We look for a shear modulus of 10.33 GPa, within 0.50 GPa, among 11 crystals that contain cadmium. Each candidate is calculated in turn with PET-OMAD-S in UPET. For each candidate, the volume per atom is already available from earlier work. The table lists them.

```
candidate,volume per atom (Å³)
Mg2ZnCdSeS3 (Cm),23.00
CdAg (CsCl type),18.10
ZnCd3TeSe3 (P3m1),28.11
HgCdTe2 (P6_3mc),34.45
Zn3CdTe3Se (R3m),28.01
ZnCd4S5 (Cm),23.52
Zn3CdSe3S (R3m),22.89
Zn3CdSe4 (Cm),23.76
Cd2Sn2AsP3 (Cm),25.83
MgCdTe2 (P3m1),33.81
Cd2Hg2Te3Se (R3m),32.95
```

For crystals that contain cadmium, earlier results suggest that volume per atom and shear modulus move in opposite directions: a larger volume per atom usually means a lower shear modulus. This is how the candidates are chosen.

1. We start with ZnCd4S5. Its shear modulus comes out as 19.47 GPa.
2. Too high, so a larger volume per atom is wanted next. Cd2Hg2Te3Se, with 32.95 Å³, gives 12.53 GPa.
3. Above the target. Next is HgCdTe2, with a volume per atom of 34.45 Å³, which is larger. The calculation gives 10.18 GPa.

That matches the target 10.33 GPa within the tolerance, and the search ends after three runs.